Using UPET with PET-OMAD-S, the search determines the biaxial strain in the (0001) plane at which the mean nearest-neighbour distance of SiSn (wurtzite) equals 2.6096 Å, within a tolerance of 0.0004 Å. Calculations are limited to a fixed set of settings, namely 0, +0.75, +1.5 and +2.25 %.

At 0 %, the starting point, the result is 2.5909 Å. The latest result is too low. The next setting is taken from the side indicated by the fact that stretching a crystal usually moves its atoms apart, so the search proceeds to +0.75 %, where the value is 2.6023 Å. Following a straight line through the previous two runs, the target should lie near +1.23 %. The nearest setting that can be used is +1.5 %, and it yields 2.6086 Å. Continuing in the same direction, which proved correct but insufficient, the run at +2.25 % yields 2.6108 Å. Between +1.5 % and +2.25 %, two neighbouring settings, the result crosses the target of 2.6096 Å, although neither run lands within the tolerance. The workflow reports +1.5 % as the closest, with 2.6086 Å, and notes that interpolating linearly between the two results gives about +1.84 %.